The formation energy of Si3Ge3N8 (P-6) depends on the share of Si replaced by Sn. We look for the setting that gives -0.18 eV/atom, within 0.04 eV/atom. Each run uses PET-OMat-S+D3(BJ) in UPET. Our data set gives results at 0, 33.3, 66.7 and 100 % only.

The first run, at 100 %, gives 0.01 eV/atom. The first run used a setting at one end of the range and gave a value that is too high. Only settings on one side remain. The next run therefore uses 33.3 %, which gives -0.42 eV/atom. The last two runs give a linear estimate of about 71 %. We choose 66.7 %, the closest setting, and find -0.18 eV/atom. The result is within the tolerance, so no further run is needed.